### Screening crystals that contain molybdenum for a prescribed shear modulus

We search 11 crystals that contain molybdenum for a shear modulus of 100 GPa, allowing a tolerance of 2 GPa. Each candidate is treated individually with SevenNet at the SevenNet-l3i5 level.

The mean nearest-neighbour distance of each candidate, known from earlier calculations, is listed below.

\begin{tabular}{lrr}
\hline
candidate & structure & mean nearest-neighbour distance (Å) \\
\hline
TiCo2Mo2Si3 & Cmcm & 2.352 \\
TiCo6Mo & P-6m2 & 2.491 \\
AlW3MoS8 & R3m & 2.338 \\
TiMoSi2 & Pmn2\_1 & 2.510 \\
TaMo & Cmmm & 2.764 \\
HfWMo2N4 & C2/m & 2.158 \\
AlMo3 & Immm & 2.711 \\
CoWMoB2 & Cmmm & 2.115 \\
Nb2Co7WMo3 & R3m & 2.482 \\
NbCo3Ru3Mo & Pm & 2.567 \\
Mo2GeC & P-6m2 & 2.316 \\
\hline
\end{tabular}

As earlier results for crystals that contain molybdenum show, candidates whose mean nearest-neighbour distance is larger usually have a shear modulus that is lower. The search is steered by this trend.

The first candidate is Mo2GeC, with a calculated shear modulus of 66 GPa.

With the result too low, CoWMoB2 is selected for its smaller mean nearest-neighbour distance (2.115 Å). Its calculated value is 110 GPa.

Drawing a straight line through the last two points, the target corresponds to a mean nearest-neighbour distance near 2.161 Å. Of those left, HfWMo2N4 is closest at 2.158 Å, and its result is 101 GPa.

With this result, the desired crystal has been found after three runs in total.